Our target is a density of 4.951 g/cm³ for BeTe (zinc blende), with a tolerance of 0.010 g/cm³. The setting we vary is the biaxial strain in the (111) plane, and each run uses HSE06 in the unnamed code. Calculations are available only at the following settings: -0.8, 0, +0.8 and +1.6 %.

The first run, at 0 %, gives 5.085 g/cm³.

The current value is too high. Since stretching a crystal usually lowers its density, the next setting has to lie on the side that corrects this, which is +0.8 %. It gives 5.020 g/cm³.

Fitting a straight line to the last two runs places the target at about +1.65 %. We take +1.6 %, the nearest available setting, which yields 4.956 g/cm³.

That is close enough to 4.951 g/cm³ to fall within the tolerance, and the search stops after three runs.